The question is at which share of Zn replaced by Mg the entropy at 298 K of ZnO (wurtzite) reaches 22.94 J/(K·mol of atoms), within 0.40 J/(K·mol of atoms). Calculations with PET-OMAD-S in UPET answer it. The set of accessible settings is limited to 0, 25, 50, 75 and 100 %.

The search starts at 25 %. The result is 21.10 J/(K·mol of atoms).

The value is too low. A single run cannot show the direction. So a second run is made at 50 %, giving 19.25 J/(K·mol of atoms).

Drawing a straight line through the last two runs puts the target at about 0 %. The run is made at 0 %, as close as possible. It gives 22.94 J/(K·mol of atoms).

This matches the target of 22.94 J/(K·mol of atoms) closely enough. The search ends.